The aim was to find the biaxial strain in the (001) plane at which the mean nearest-neighbour distance of LaPd2As2 (I4/mmm) reached 2.6470 Å, within 0.0010 Å. Calculations with LDA in VASP 6.6.1 were used to answer this. Calculations could be carried out only at -2, -1, 0, +1 and +2 %.

A first calculation was made at +2 %. The result was 2.6628 Å. Because stretching a crystal usually moves its atoms apart, a result that was too high indicated which side to search next. The workflow ran 0 % and obtained 2.6533 Å. A straight line through the last two runs reached the target at about -1.3 %. The nearest setting available was -1 %, which gave 2.6500 Å. A linear estimate from the last two runs put the target at about -1.9 %, so the next run was made at the nearest available setting, -2 %. It gave 2.6434 Å. The target of 2.6470 Å fell between the results of -2 % and -1 %, two neighbouring settings, and neither result was within the tolerance. The search therefore ended without a match. Of the two, -1 % came closest, with 2.6500 Å. Interpolating linearly between the two results gave an estimate of about -1.5 % for the target.